# Which of the crystals that contain silver reaches a given density

The question here is which of 15 crystals that contain silver reaches a density of 7.6 g/cm³, within 0.3 g/cm³. Candidates are calculated one after the other with r2SCAN, using the unnamed code.

Each candidate's mean atomic mass was available from the start and is listed below.

| candidate | structure | mean atomic mass (u) |
|---|---|---|
| Zn2Ag | I4/mcm | 80 |
| YAgS2 | P-42_1m | 65 |
| InAg2Sn | P4/mmm | 112 |
| Zn2AlAgSe3S | Cm | 67 |
| Al3NiAg2 | P4/mmm | 59 |
| LiAg3 | Cu3Au type | 83 |
| ZnGaAgSe3 | Cm | 80 |
| TiAgRuW | P4mm | 110 |
| CuAgRhIr | P3m1 | 117 |
| CoNi3Ag4 | R3m | 83 |
| NiCuAgSn | R3m | 87 |
| Y2AgAuSb4 | P-4m2 | 121 |
| MgZn3Ag2 | Cmcm | 73 |
| ZnCd2Ag | Heusler | 100 |
| TaAlCuAg | P4mm | 95 |

For crystals that contain silver, the mean atomic mass and the density have mostly risen together in earlier results. Those with a higher mean atomic mass tend to have a higher density, and this guides the choice. First, Al3NiAg2 is calculated. Its density is 6.7 g/cm³. That is below the target. The next candidate therefore has a higher mean atomic mass: Zn2AlAgSe3S, at 67 u, which gives 4.9 g/cm³. Zn2AlAgSe3S did not follow the rule of thumb: its result lies further from the target. The mean atomic mass is therefore not all that matters. The search goes on. To bring the result up, the search picks a crystal with a higher mean atomic mass: LiAg3 (83 u). It gives 8.3 g/cm³. The last result is too high, so a crystal with a lower mean atomic mass is next: Zn2Ag, whose mean atomic mass is 80 u. It gives 7.8 g/cm³. It matches the target of 7.6 g/cm³, so the search ends here.